Among 13 crystals of two elements, a crystal with a longitudinal speed of sound of 5.30 km/s within 0.10 km/s is sought. The longitudinal speed of sound is calculated for one candidate at a time, with WC in SIESTA 5.4.2. The mean atomic mass is already known for each candidate and is listed below.

| candidate | mean atomic mass (u) |
|---|---|
| Li3Cu (Cu3Au type) | 21.09 |
| HgSe (zinc blende) | 139.78 |
| SiC7 (P-43m) | 14.02 |
| CuSn4 (Ccce) | 107.68 |
| NbH2 (fluorite) | 31.64 |
| LiPd (CsCl type) | 56.68 |
| PbTe (rock salt) | 167.40 |
| HfN (rock salt) | 96.25 |
| TiZn3 (Cu3Au type) | 61.00 |
| Pt3Ru (Cu3Au type) | 171.58 |
| CdS (wurtzite) | 72.23 |
| InPt3 (Cu3Au type) | 175.01 |
| SrSe2 (I4/mcm) | 81.85 |

For crystals of two elements, earlier results indicate that the longitudinal speed of sound is mostly lower where the mean atomic mass is higher. Candidates are chosen accordingly. The first candidate is SrSe2, with a calculated longitudinal speed of sound of 4.05 km/s. As the last value lies below the target, TiZn3, with a lower mean atomic mass of 61.00 u, follows. It yields 5.26 km/s. The target of 5.30 km/s is met, so this is the crystal that was looked for.